# The shear strain between [11-20] and [1-100] that gives CdCN2 (R-3m) a chosen band gap

The task is to find a shear strain between [11-20] and [1-100] for CdCN2 (R-3m). At that shear strain between [11-20] and [1-100], the band gap should be 2.032 eV, within 0.008 eV. Calculations with LDA in SIESTA 5.4.2 answer this. The settings at which a calculation may be performed are restricted to 0, +1.2, +2.4 and +3.6 %.

At +3.6 %, the first run yields 2.016 eV. The first value was too low. It came from a setting at the end of the range. Every other setting lies on the same side. We try +1.2 % and get 2.091 eV. Now the target is enclosed by the runs at +1.2 % and +3.6 %. The next setting, +2.4 %, sits between them. It gives 2.057 eV. Result: no setting fits. The neighbours +2.4 % and +3.6 % straddle the target of 2.032 eV. Both miss it by more than the tolerance. The closer value is 2.016 eV, for +3.6 %. A straight line between the two results reaches the target at about +3.1 %.